Using PBE in VASP, we search for the biaxial strain in the (0001) plane at which the density of Sc4InN5 (R-3m) equals 5.06 g/cm³, give or take 0.01 g/cm³. Calculations are available only at -1.6, -0.8, 0, +0.8 and +1.6 %, so the answer has to be one of these settings.

We begin at 0 % and obtain 5.12 g/cm³. The value so far is too high. Since stretching a crystal usually lowers its density, the next setting to try is +1.6 %, which gives 4.99 g/cm³.

Drawing a straight line through the last two results, we expect the target near +0.74 %. We therefore run at +0.8 %, the closest available setting, and obtain 5.05 g/cm³. This lies within the tolerance, so 5.06 g/cm³ counts as reached after three runs in total.